We want a crystal with a band gap of 4.410 eV, to within 0.200 eV, from a list of 10 crystals of space group R32. The calculations, with LDA in SIESTA, go one candidate at a time. The atomic positions and cell shapes come from an earlier relaxation with r2SCAN, a different method from the one used for the values themselves. The mean atomic mass needs no new calculation, since it is known for every candidate. Here it is.

```
candidate,mean atomic mass (u)
ScGaO3,33
In5Au6Bi,164
MgHfAl2O6,35
MgAl2SnO6,29
Au5Sn,184
Al2PbB2O7,33
HfFe2PbO6,59
SrAl2B2O7,23
ZrIn2PbO6,62
CdSnO3,56
```

Previous results for crystals of space group R32 point to a pattern. Those with a higher mean atomic mass tend to have a smaller band gap, and this pattern steers the search. First in line is In5Au6Bi, with a result of 0.000 eV. The result is below the target. Turning to a crystal with a lower mean atomic mass, we pick MgAl2SnO6 (29 u) and get 1.658 eV. This is too low, so the next candidate should have a lower mean atomic mass: SrAl2B2O7, with 23 u. It gives 4.578 eV. This is close enough to the target of 4.410 eV, so this crystal is the one the search was looking for, found after three runs.